**What share of W replaced by Mo brings the density of WN (WC type) to a target value**

To find the share of W replaced by Mo at which the density of WN (WC type) comes to 12.67 g/cm³ (within 0.40 g/cm³), I ran r2SCAN+SOC calculations in the unnamed plane-wave code. Keep in mind that calculations could only be done for 0, 25, 50, 75 and 100 %.

The first run, at 25 %, gives 14.36 g/cm³. Since the value is too high and a single point gives no direction, I tried 0 % next, which gives 16.13 g/cm³. From a linear estimate through the last two runs, the target should be near 49 %. The closest available setting, 50 %, gives 12.60 g/cm³. That is within tolerance of the target, so the search stops here.